# A crystal with a chosen effective hole mass among crystals that contain gallium

Which of 9 crystals that contain gallium has an effective hole mass of 0.874 mₑ, within 0.050 mₑ? The effective hole mass is calculated for one candidate at a time with WC in SIESTA 5.4.2. The geometries come from an earlier relaxation with r2SCAN.

Previous calculations supply the following values of minimum direct gap:

| candidate | minimum direct gap (eV) |
|---|---|
| KGaSiO4 (P6_3) | 4.139 |
| Al3GaB2N6 (P3m1) | 3.745 |
| Y2AlGa3N6 (Cm) | 1.752 |
| AlGaInAs3 (Imm2) | 0.498 |
| Ga3AlN4 (Cm) | 2.470 |
| Ga2HgSe4 (I-4) | 1.046 |
| Ga5As3P2 (Imm2) | 1.003 |
| Al2Ga3InP6 (Cm) | 1.302 |
| Al3Ga3AsP5 (P3m1) | 1.416 |

Among crystals that contain gallium, a larger minimum direct gap has mostly gone with a larger effective hole mass in earlier results, and the search uses this. The first candidate is Al3Ga3AsP5, with an effective hole mass of 0.334 mₑ. Too low. The next candidate should have a larger minimum direct gap, so we take Ga3AlN4 (2.470 eV). Its result is 0.481 mₑ. To raise the result, we choose Al3GaB2N6, whose minimum direct gap of 3.745 eV is larger. The calculation gives 0.804 mₑ. The last two results, joined by a straight line, reach the target at a minimum direct gap of about 4.021 eV. Next comes KGaSiO4, the closest left at 4.139 eV, which gives 2.485 mₑ. No crystal meeting the condition was found in four runs. Taken together with the guiding rule, the results narrow the wanted minimum direct gap to the interval between 3.745 eV and 4.139 eV. The untried candidates all lie outside it, so the search ends. The closest value obtained was 0.804 mₑ, for Al3GaB2N6.